## Screening of crystals that contain hafnium by density of states near the Fermi level

To find a density of states near the Fermi level of 0.693 states/eV per atom within 0.030 states/eV per atom among 13 crystals that contain hafnium, the candidates are calculated one by one with WC in FLEUR MaX-R8.1. Structural relaxation preceded these calculations and was performed with PBEsol. For all candidates, the mean atomic mass is already available, as listed below.

| candidate | structure | mean atomic mass (u) |
|---|---|---|
| ScHfIr4 | F-43m | 165.4 |
| Zr3HfN4 | R-3m | 63.5 |
| Hf2Ti2NbN5 | Cm | 61.6 |
| HfTa2 | cubic Laves | 180.1 |
| Hf2N | rutile | 123.7 |
| HfNbV2N4 | P-6m2 | 53.7 |
| HfNbW2C4 | Pmm2 | 85.9 |
| HfPt | CsCl type | 186.8 |
| HfNiRuSi2 | I-4m2 | 78.9 |
| HfC | P6_3/mmc | 95.3 |
| HfV3C4 | Pm-3m | 47.4 |
| HfN | wurtzite | 96.2 |
| HfTiC2 | P4/nmm | 62.6 |

For crystals that contain hafnium, earlier results indicate that the mean atomic mass and the density of states near the Fermi level mostly rise together: a higher mean atomic mass tends to accompany a higher density of states near the Fermi level. The choice of candidates follows this.

1. For HfTa2, the first candidate, the calculation gives 2.083 states/eV per atom.
2. Too high a value calls for a lower mean atomic mass, so HfV3C4 (47.4 u) follows. It gives 0.533 states/eV per atom.
3. The last two results, joined by a straight line, point to a mean atomic mass of about 61.1 u. Hf2Ti2NbN5, with 61.6 u, is the closest remaining candidate and gives 0.314 states/eV per atom.
4. The calculation for Hf2Ti2NbN5 did not bring the result closer to the target, which shows that factors other than the mean atomic mass play a part. The search goes on. Because the result is too low, HfN is calculated next. Its mean atomic mass of 96.2 u is higher, and it yields 0.673 states/eV per atom.

The crystal therefore meets the requirement, and no further candidate is examined.